**Finding the isotropic strain at which ZrO2 (fluorite) attains a chosen pressure**

At what isotropic strain does ZrO2 (fluorite) reach a pressure of 43.5 GPa, within 2.0 GPa? I addressed this with a series of r2SCAN calculations in the unnamed code. Calculations can be carried out only at the following settings: -4.29, -2.39, -2.13 and -1.38 %.

I started the search at -2.39 %, which gave 21.7 GPa.

The value obtained so far was too low. Since compressing the lattice raises the pressure, I chose -4.29 % as the next setting, which gave 44.4 GPa.

This lies within the tolerance around the target of 43.5 GPa, so I ended the search after two runs.

Interpolating between the runs, exactly 43.5 GPa would be reached at about -4.215 %.